There are 14 crystals that contain oxygen to choose from, and the one wanted has a minimum direct gap of 4.040 eV, to within 0.200 eV. Its minimum direct gap is found by calculations with PBEsol+D3(BJ) in SIESTA 5.4.2, done for one candidate after another. Before these calculations, the crystal structures were relaxed with PBEsol, which is another method. Each candidate's mean atomic mass is known in advance and appears in the table below.

| candidate | mean atomic mass (u) |
|---|---|
| AlGaIn2O6 (R3) | 42 |
| Ga3InO6 (R3) | 42 |
| LuAlO3 (P6_3/mmc) | 50 |
| Mg2Al3InO8 (Cm) | 27 |
| Al2GaInO6 (Cm) | 33 |
| InGaZnO4 (R3m) | 45 |
| MgSnBi2O6 (P4/mmm) | 66 |
| Si2N2O (Cmc2_1) | 20 |
| SiO2 (C222_1) | 20 |
| GaIn3O6 (R3) | 51 |
| AlGaO3 (R3c) | 29 |
| MgZn6O7 (R3m) | 38 |
| Li4H4SeSO10 (P1) | 15 |
| NaAgO2 (C2/m) | 41 |

Earlier results for crystals that contain oxygen show that those with a higher mean atomic mass mostly have a lower value of the minimum direct gap. This was used to guide the choice of candidates. The first calculation is for Li4H4SeSO10 and gives 4.255 eV. The result lies above the target, so Si2N2O is tried next, as its mean atomic mass is higher (20 u). It gives 5.141 eV. With Si2N2O, the value moved away from the target instead of closer, which shows that the mean atomic mass does not decide everything. The search therefore continues. Since the result is above the target, a crystal with a higher mean atomic mass is chosen next. This is AlGaO3, whose mean atomic mass is 29 u, and it gives 3.923 eV. Since this lies within the tolerance, this crystal is the one being searched for.